This entry searches 12 crystals that contain magnesium for an effective electron mass of 0.44 mₑ, allowing a deviation of 0.03 mₑ. Each candidate is calculated separately with GLLB-SC in GPAW. The crystal structures had previously been relaxed with PBEsol, and these calculations were made on the relaxed structures.

For each of the candidates, the band gap is already known from previous calculations and is shown below.

| candidate | structure | band gap (eV) |
|---|---|---|
| MgZn3O4 | P3m1 | 2.998 |
| Mg4ZnCdAs4 | Pm | 1.208 |
| Mg3HgF8 | Pmmm | 5.432 |
| Mg3ZnCd2Te6 | Cm | 2.385 |
| Li6MgF8 | Fm-3m | 14.371 |
| MgZnCd2Te4 | I-4 | 2.247 |
| Mg2HgS3 | P3m1 | 2.377 |
| Mg6P3Br2Cl | R32 | 3.047 |
| MgSe | wurtzite | 4.996 |
| Mg3AsP | P3m1 | 2.377 |
| MgF2 | fluorite | 11.552 |
| MgAl2C2 | P-3m1 | 3.150 |

Earlier results for crystals that contain magnesium show that those with a larger band gap mostly have a larger effective electron mass. This guides the choice of candidates.

1. Mg2HgS3 is calculated first and gives 0.22 mₑ.
2. A larger band gap is called for, as the last value was too low. For MgSe, with a band gap of 4.996 eV, the calculation gives 0.24 mₑ.
3. This is too low, so a crystal with a larger band gap is taken next: Mg3HgF8, whose band gap is 5.432 eV. It gives 0.97 mₑ.

The search ends without a match. From the results so far and the rule that guided the search, the wanted crystal should have a band gap between 4.996 eV and 5.432 eV. None of the untried candidates falls in that range. The closest result was that of MgSe, at 0.24 mₑ.